At which pressure does the lattice parameter c of ScHf5 (P-62m) reach 4.995 Å within 0.003 Å? Determined by calculations with PBE in GPAW. Calculations can be run at 0, 1, 2, 3 and 4 GPa and at no other settings.

Starting at 0 GPa, the result is 5.057 Å. As pressure usually shortens the lattice parameters, a value that is too high points to 1 GPa. That run gives 5.040 Å. A straight line through the last two runs reaches the target at about 3.6 GPa. The nearest available setting, 4 GPa, gives 4.995 Å. With 4.995 Å at 4 GPa, the target of 4.995 Å is met after three runs.